At which pressure does the volume per atom of W2Mo2Se5S3 (P3m1) come to 16.876 Å³, within a tolerance of 0.090 Å³? To answer this, a series of GFN1-xTB calculations was run in tblite. Calculations are available only at 0, 2, 4, 6 and 8 GPa, so the answer can be given only in terms of these settings.

At 0 GPa, the initial run produces 18.430 Å³. It is established that pressure lowers the volume per atom. As the value found up to this point is too high, the search continued at 2 GPa, where the calculation gave 17.800 Å³.

Drawing a straight line through the two most recent runs places the target at roughly 4.9 GPa, so the next run is made at the nearest available setting, 4 GPa, and gives 17.316 Å³. A straight line through the last two runs reaches the target at about 5.8 GPa. The nearest available setting is 6 GPa, which gives 16.915 Å³. No further calculation is required, as this result already lies within the tolerance.